The aim is to find, among 14 crystals that contain silver, one with a minimum direct gap of 1.5 eV to within 0.1 eV. Candidates are calculated one after another using PBEsol in the unnamed plane-wave code.

Each candidate's formation energy, from earlier calculations, appears in the table below.

| candidate | structure | formation energy (eV/atom) |
|---|---|---|
| MgInAgSe3 | Cm | -0.635 |
| MgAg2SnS4 | I-42m | -0.546 |
| Na4AgBr2F3 | Immm | -1.829 |
| GaInAg2O4 | C2/m | -1.159 |
| Ag2P2Te3S3 | Cm | -0.037 |
| CrAg6GeS8 | Pm | -0.233 |
| ZnAg2O4 | I4_1/a | -0.403 |
| AlAgSe2 | I-42d | -0.573 |
| K5AgSe3 | P-62m | -0.831 |
| LuTa4AgO12 | P-1 | -2.747 |
| AlGa2Ag3O6 | C2/m | -1.534 |
| AgHgAsO3 | Cc | -0.621 |
| Ag5S4NCl2 | Amm2 | 0.022 |
| AgBiF4 | Cmmm | -1.807 |

Earlier results for crystals that contain silver show that those with a higher formation energy mostly have a smaller minimum direct gap, and this guides the choice.

The search starts with GaInAg2O4, whose minimum direct gap is found to be 0.8 eV. Because the last result is too low, AgBiF4 is chosen next for its lower formation energy, -1.807 eV/atom. It yields 1.5 eV. The result matches the target of 1.5 eV within the tolerance, so this is the crystal that was looked for.